Control of the strain along [0001] under uniaxial stress to set the mean nearest-neighbour distance of Sc5GaN6 (P-6m2)

The target is a mean nearest-neighbour distance of 2.1165 Å ± 0.0010 Å for Sc5GaN6 (P-6m2). The strain along [0001] under uniaxial stress is varied and each setting is evaluated with PBEsol in Quantum ESPRESSO. Calculations are available only at the following settings: -1.5, 0, +1.5 and +3 %.

An initial run at 0 % gives 2.1079 Å.

Since the value is too low and its dependence on the setting is unknown, a second point at +3 % is calculated: 2.0929 Å.

A straight line through the last two runs reaches the target at about -1.7 %. The nearest available setting, -1.5 %, gives 2.1164 Å.

This agrees with the target within the tolerance. The search ends after three runs.

The following table gives each run described above, in the order in which it was made.

```
strain (%)	mean nearest-neighbour distance (Å)
0	2.1079
3	2.0929
-1.5	2.1164
```